### A target longitudinal speed of sound among crystals that contain potassium

Which of these 10 crystals that contain potassium reaches a longitudinal speed of sound of 3.70 km/s? A miss of up to 0.10 km/s is allowed. We compute the longitudinal speed of sound of one candidate after another, using r2SCAN in VASP 6.6.1. We start from known values. Earlier calculations give the volume per atom listed here for each candidate.

\begin{tabular}{lrr}
\hline
candidate & structure & volume per atom (Å³) \\
\hline
KCdF3 & cubic perovskite & 17.021 \\
Rb2KAsF6 & Fm-3m & 18.682 \\
KMgBiH6 & P3m1 & 16.080 \\
KCdBi & P4/nmm & 33.962 \\
KTaO3 & Cmmm & 13.422 \\
K2Se & antifluorite & 37.824 \\
K2PtCl6 & Fm-3m & 25.957 \\
K5Ca2P3 & I4/mmm & 31.185 \\
KLaZr2O6 & P4/mmm & 14.118 \\
K3SF & Pm-3m & 25.265 \\
\hline
\end{tabular}

Earlier results for crystals that contain potassium show a pattern. Those with a larger volume per atom mostly have a lower longitudinal speed of sound. This guides our choice. The first candidate is KCdBi. Its longitudinal speed of sound comes out at 2.52 km/s. This is below the target. Next comes K2PtCl6, whose volume per atom is smaller: 25.957 Å³. It gives 3.00 km/s. A straight line through the last two results puts the target at a volume per atom of about 14.283 Å³. Of the candidates left, KLaZr2O6 comes nearest, at 14.118 Å³, and it gave 7.33 km/s. Drawing a straight line through the last two results suggests a volume per atom of about 24.043 Å³. Next is K3SF, which comes nearest with 25.265 Å³. It returns 4.75 km/s. After four runs, the search stops without finding the crystal. The results and the guiding rule point to a volume per atom between 25.265 Å³ and 25.957 Å³. No candidate left untried lies in that interval. The nearest was K2PtCl6, with 3.00 km/s.